We determine, through calculations with MACE-MPA-0 in MACE, the share of Ti replaced by Hf at which the lattice parameter b of TiSiO4 (P2) equals 5.8077 Å within 0.0100 Å. Only the settings 0, 33.3, 66.7 and 100 % were available for the calculations, and any answer must be drawn from them.

The first run, at 0 %, gives 5.3350 Å. With the first run at a limit of the range and its value too low, the search could move in one direction only. It turned next to 33.3 %, and the result was 5.4661 Å. Continuing in the same direction, a run at 66.7 % gives 5.7750 Å, since the last step had not gone far enough. Since the last change was in the right direction but too small, we go further to 100 % and obtain 5.8090 Å. This meets the target of 5.8077 Å within the tolerance, and the search stops. Between the calculated points, a value of exactly 5.8077 Å would correspond to about 98.7 %.